Question: at which share of As replaced by Sb does the lattice parameter a of GaIn4As5 (Imm2) reach 4.579 Å, within 0.020 Å? The answer is obtained from r2SCAN calculations in VASP. Calculations are available only at 0, 40, 60, 80 and 100 %.

The first run, at 80 %, gives 4.515 Å. This is too low. The direction of the dependence is not yet known, so a second run is made at 100 %. It gives 4.578 Å. This meets the target within the tolerance. No further runs were made.